Screening of crystals that contain silver by effective hole mass

From a set of 12 crystals that contain silver, a crystal with an effective hole mass of 2.32 mₑ, allowing a deviation of 0.10 mₑ, is to be found. Each candidate is calculated individually in SIESTA 5.4.2 at the PBE+D3(BJ) level. For each candidate, the band gap obtained in earlier calculations is shown below.

| candidate | structure | band gap (eV) |
|---|---|---|
| CuAgIBr | R3m | 1.044 |
| NaAgO | I4/mmm | 1.192 |
| AlAgTe2 | I-42d | 1.354 |
| Mg3Ag2S4 | P-43m | 1.323 |
| LiAgCl2 | R-3m | 2.676 |
| LiAgGeS3 | P2_1 | 1.586 |
| CsAgO | I4/mmm | 1.455 |
| Cs2AgBiI4Br2 | I4/mmm | 0.919 |
| Ag2Bi2SO3 | Imm2 | 0.324 |
| Mg3Ag2Te4 | P-43m | 1.068 |
| Al2CuAgSe4 | I-4 | 1.183 |
| KAgO | I4/mmm | 1.471 |

Among crystals that contain silver, earlier results show that the effective hole mass is mostly larger where the band gap is larger. The candidates are chosen with this in mind.

1. The search starts with CuAgIBr, which gives 0.55 mₑ.
2. A larger band gap is sought in the next candidate because the last result lies below the target. This leads to KAgO, with 1.471 eV, which gives 2.92 mₑ.
3. From the last two results, a linear estimate points to a band gap of roughly 1.363 eV. Among those left, AlAgTe2 is closest with 1.354 eV. It returns 0.29 mₑ.
4. The last result falls short of the target. A candidate with a larger band gap is therefore calculated: CsAgO (1.455 eV), which yields 2.29 mₑ.

This crystal is therefore accepted as the one looked for, and the search is concluded.